### Searching crystals that contain calcium for a chosen formation energy

We look for a formation energy of −1.33 eV/atom, within 0.10 eV/atom, among 12 crystals that contain calcium. Each candidate is calculated separately. The method is LDA, the program SIESTA.

Earlier calculations give the mean nearest-neighbour distance of each candidate. The table below lists them.

```
candidate           mean nearest-neighbour distance (Å)
CaMg14W (P-6m2)                                   2.968
CaWO4 (I4_1/a)                                    1.890
CaMg14Zr (P-6m2)                                  3.086
CaMg14Ta (P-6m2)                                  3.015
CaAgAs (P6_3/mmc)                                 2.747
Ca4Te3Se (Pm-3m)                                  3.061
CaPt5 (P6/mmm)                                    2.714
CaMnO3 (Pnma)                                     1.956
Ca2NbFeO6 (P4/mmm)                                2.019
Ca2MgAsN (P4/mmm)                                 2.398
CaMg14Nb (P-6m2)                                  3.022
Ca3SnTe4 (Pm-3m)                                  3.131
```

Earlier results for crystals that contain calcium show a pattern. Those with a larger mean nearest-neighbour distance mostly have a higher formation energy. We use this to choose the next candidate.

The search begins with CaMnO3, which gives −2.77 eV/atom.

This lies below the target. So we move to a larger mean nearest-neighbour distance. Ca2MgAsN has 2.398 Å and gives −1.33 eV/atom.

With this crystal the search is complete.